### Searching crystals of space group P-6m2 for a wanted longitudinal speed of sound

We looked for a crystal with a longitudinal speed of sound of 3.575 km/s, give or take 0.100 km/s, among 10 crystals of space group P-6m2. Candidates were calculated one by one with PET-MAD-S 1.6 in UPET.

Earlier calculations have already provided the volume per atom for all candidates. They are:

\begin{tabular}{lr}
\hline
candidate & volume per atom (Å³) \\
\hline
WMoB4 & 9.141 \\
KSr2AsI2 & 38.106 \\
ZrHf2NbN4 & 11.408 \\
TiW2CN2 & 10.110 \\
Hf2TaNbN4 & 11.012 \\
KSr2AsBr2 & 34.017 \\
CsSr2AsI2 & 40.825 \\
Li2Be2SbAs & 17.735 \\
Ba2Na2CS & 25.181 \\
KSr2AsCl2 & 31.701 \\
\hline
\end{tabular}

For crystals of space group P-6m2, earlier results point to a rule: a larger volume per atom usually means a lower longitudinal speed of sound. That guides the choice of candidates.

Starting with WMoB4, we get 7.301 km/s. Too high. We move to a larger volume per atom and try KSr2AsI2 (38.106 Å³), which gives 3.099 km/s. From the last two results, a straight line suggests a volume per atom of roughly 34.825 Å³. We try KSr2AsBr2 (34.017 Å³), the nearest remaining, and get 3.532 km/s. KSr2AsBr2 meets the target with 3.532 km/s, after three runs.